### Target volume per atom: a search among crystals of three elements

Candidates: 15 crystals of three elements. Wanted: a volume per atom of 31.39 Å³, tolerance 0.60 Å³. The volume per atom is computed candidate by candidate with MACE-MPA-0+D3(BJ) in MACE 0.3.16. Already available for all candidates: the mean atomic mass.

```
candidate  structure  mean atomic mass (u)
ZrAsBr          P3m1                    82
Cd4HgSe5        P3m1                   105
Ga2TeSe        P-3m1                    87
NbBiO4          P2/c                    61
Ce2TiO6        P-3m1                    47
La2SO6          C2/c                    45
Y4S5O             Cm                    53
Al5InAs6          Cm                    58
CdZnS2          P3m1                    60
HfSiO4         P-3m1                    45
LaSc2N3        P-3m1                    45
Na3InF6        Fm-3m                    30
Al4As3P           Cm                    45
GaIn3N4         P3m1                    59
In5Sb2As3        R3m                   104
```

The search relies on earlier results for crystals of three elements. In these, the volume per atom is mostly larger where the mean atomic mass is higher.

1. Starting candidate: Na3InF6, with 15.54 Å³.
2. That is too low. Next comes a crystal with a higher mean atomic mass: Ga2TeSe, at 87 u. It gives 27.03 Å³.
3. Too low. So the next pick has a higher mean atomic mass. In5Sb2As3, with 104 u, gives 31.13 Å³.

The target was 31.39 Å³. This crystal meets it. No further candidates are needed.